Target: a band gap of 2.86 eV for SrTiO3 (I4/m), within 0.01 eV. The setting varied is biaxial strain in the (001) plane, and each run uses PBEsol in VASP 6.6.1. The available settings are limited to -2, -1, 0, +1 and +2 %.

First run: 2.93 eV at 0 %. The value is too high. With only one run the direction is unknown, so a second run follows at +2 %, giving 3.07 eV. From the last two runs, a linear estimate places the target at roughly -1.0 %. The run at -1 %, the nearest setting, yields 2.87 eV. That meets the target of 2.86 eV within the tolerance, and the search stops after three runs.